Setting the pressure so that Ti3Cu5IrW (Amm2) has the required density

Task: determine the pressure for which the density of Ti3Cu5IrW (Amm2) equals 10.30 g/cm³ to within 0.02 g/cm³, using r2SCAN calculations in VASP 6.6.1. Calculations can only be run at the following settings: 0, 2, 4, 6 and 8 GPa.

Starting at 8 GPa, the calculation gives 10.54 g/cm³.

So far the result is too high, and pressure raises the density. This points to 4 GPa, where we obtain 10.35 g/cm³.

Right direction, but not far enough. The next run, at 2 GPa, gives 10.24 g/cm³.

The target of 10.30 g/cm³ falls between the results for 2 GPa and 4 GPa, which are adjacent settings, yet neither result is within the tolerance. We therefore report the closest, 4 GPa, at 10.35 g/cm³. Linear interpolation between the two places the target at roughly 3.1 GPa.